At which isotropic strain does GaN (wurtzite) have a shortest interatomic distance of 1.968 Å, within 0.003 Å? This is determined with PBEsol calculations in the unnamed code. Only the following settings are available for runs: 0, +0.6, +1.2, +1.8, +2.4 and +3 %.

At 0 %, the result is 1.946 Å. Stretching the lattice lengthens the bonds. As the value is too low, +0.6 % is the next setting to try. It gives 1.957 Å. A straight line through the last two runs reaches the target near +1.20 %. The nearest available setting, +1.2 %, gives 1.969 Å. The target is met within the tolerance, which ends the search.